**Looking through films that contain oxygen for the right electron affinity**

In this example we search 13 films that contain oxygen for one with an electron affinity of 3.32 eV, within 0.20 eV. Each candidate's electron affinity is calculated in turn with PBE in VASP 6.6.1. Here is the band gap of each candidate, as found in earlier calculations.

\begin{tabular}{lrrr}
\hline
candidate & crystal structure & film & band gap (eV) \\
\hline
CrO2(001) & P4\_2/mnm & 4.4 Å & 0.5 \\
Li2NbSbO6(11-20) & R-3 & 10.4 Å & 2.1 \\
Zn3GeO4(11-20) & R3m & 5.1 Å & 1.4 \\
LiO(11-20) & P6\_3/mmc & 6.3 Å & 2.3 \\
CaO(001) & rock salt & 9.7 Å & 2.9 \\
Al2O3(11-20) & R3m & 7.6 Å & 3.1 \\
CrAuO2(11-20) & R-3m & 9.1 Å & 0.3 \\
SnPbO2(11-20) & R3m & 5.7 Å & 1.1 \\
MgGeO3(0001) & R-3 & 9.3 Å & 3.6 \\
ScInO3(100) & C2/m & 11.6 Å & 1.9 \\
SnO2(110) & rutile & 10.2 Å & 0.7 \\
MgTiO3(11-20) & R-3 & 10.2 Å & 2.9 \\
La2MgTiO6(010) & P2\_1/c & 5.7 Å & 3.2 \\
\hline
\end{tabular}

In earlier results for films that contain oxygen, the band gap and the electron affinity mostly move in opposite directions, with a larger band gap going with a smaller electron affinity. This tells us which candidate to pick.

First, MgGeO3(0001): the calculation gives 2.16 eV.

The result is below the target, so the next candidate should have a smaller band gap. We choose CaO(001), with 2.9 eV, and get 1.18 eV.

With CaO(001), we have moved away from the target despite the rule of thumb. The band gap alone does not decide the result, and we carry on searching. Since the value is too low, we look for a smaller band gap. SnPbO2(11-20) has 1.1 eV, and its result is 3.25 eV.

The result is near enough to 3.32 eV, and this crystal is the one we wanted.